This search looked for a density of 7.56 g/cm³, within 0.30 g/cm³, among 15 crystals of space group Fm-3m. The density was computed candidate by candidate with r2SCAN in GPAW.

Each candidate's mean atomic mass was available in advance and is tabulated here.

```
candidate  mean atomic mass (u)
Rb2PdCl6                  54.45
Na3Hg                     67.39
Rb2PdF6                   43.48
K2TaI6                   113.39
Rb2TeBrF6                 49.24
HfNbIr6                  178.09
Sr2AlBiO6                 50.72
Ba2TiTaO6                 59.95
Li3In                     33.91
MgCd2TeO6                 47.27
NaBiF6                    43.24
TaFe3                     87.12
Rb2NaRhF6                 41.08
Rb2PdBr6                  84.09
Li8ICl7                   26.91
```

Earlier data on crystals of space group Fm-3m linked a higher mean atomic mass with a higher density in most cases. This relation, limited to crystals of space group Fm-3m, directed the search.

Candidate 1, TaFe3, gave a density of 11.07 g/cm³. The result lay above the target. The next candidate, Ba2TiTaO6, had a lower mean atomic mass (59.95 u) and gave 7.44 g/cm³. This was the crystal sought, and the search for 7.56 g/cm³ ended after two runs.